This search asks which of 11 crystals that contain potassium reaches a band gap of 5.08 eV, within 0.20 eV. The band gap is computed for a single candidate at each step, with HSE06 in VASP 6.6.1. Structural relaxation was done in a separate step with PBEsol, ahead of these calculations.

The candidates and their mean atomic mass, which is known in advance, are as follows.

```
candidate      structure  mean atomic mass (u)
KNiF3             I4/mcm                    31
KAuO2             P2_1/c                    67
KNaAl2Ge2           P4mm                    44
KLaZr2O6            Amm2                    46
K2Al2Sb2O7         P-3m1                    38
K4BrCl3             R-3m                    43
K2Cd2O3           P2_1/c                    50
K2CdHgCl6         P4/mmm                    60
K4TaInCl12          R-3m                    49
KLaTi2O6            Pmm2                    37
K2Se        antifluorite                    52
```

Earlier results for crystals that contain potassium show that those with a higher mean atomic mass mostly have a smaller band gap. We use this to guide the choice.

The first candidate is K2Se, with a band gap of 3.12 eV. With the result below the target, the next choice is K2Al2Sb2O7, which has a lower mean atomic mass of 38 u. Its result is 4.50 eV. Linear estimate from the last two results: a mean atomic mass of about 32 u. The nearest remaining candidate is KNiF3, with 31 u, and it gives 5.18 eV. With this result within the tolerance, we have found our crystal after three runs in total.